## Finding the strain along [001] under uniaxial stress that sets the transverse strain of SnO2 (I4/m)

The transverse strain of SnO2 (I4/m) should come to 0.526 %, give or take 0.050 %. We vary the strain along [001] under uniaxial stress and compute the transverse strain with PBE in VASP. Calculations exist for -1.6, -0.8, +0.8 and +1.6 % and for no other settings.

A first calculation at +1.6 % returns -0.507 %. The current value is too low, and a crystal that is stretched in one direction usually shrinks across it. We therefore try -0.8 % and get 0.258 %. The linear estimate is about -1.64 %. We use -1.6 %, the nearest setting, and obtain 0.517 %. That is close enough to 0.526 %. The search stops after three runs.